## Searching crystals of space group P4/mmm that contain platinum for a given maximum atomic spin moment

In this exercise we search among 9 crystals of space group P4/mmm that contain platinum for one whose maximum atomic spin moment is 2.85 μB within 0.08 μB. Each candidate is calculated in turn with PBE in CP2K 2026.2.

From earlier calculations we have the density of states near the Fermi level for each candidate. These values are shown below.

| candidate | DOS within 0.2 eV of the Fermi level (states/eV per atom) |
|---|---|
| FePt | 0.67 |
| Ti6PdPt | 1.48 |
| Fe2PdPt | 0.67 |
| Fe5Co4Pt | 0.63 |
| FeNi6Pt | 1.22 |
| Mn2PdPt | 0.51 |
| Fe4Co3Pt | 0.88 |
| Fe2Co2NiPt | 0.82 |
| AgPtRu4 | 1.65 |

Earlier results for crystals of space group P4/mmm that contain platinum show that density of states near the Fermi level and maximum atomic spin moment mostly move in opposite directions, so that a higher density of states near the Fermi level tends to go with a smaller value of maximum atomic spin moment. We use this to guide the choice among the candidates. We start with AgPtRu4, for which the calculation gives 0.66 μB. This is too low, so we turn to a crystal with a lower density of states near the Fermi level: Fe2Co2NiPt, whose density of states near the Fermi level is 0.82 states/eV per atom. It gives 2.86 μB. With this result the search ends, since the crystal matches the target of 2.85 μB.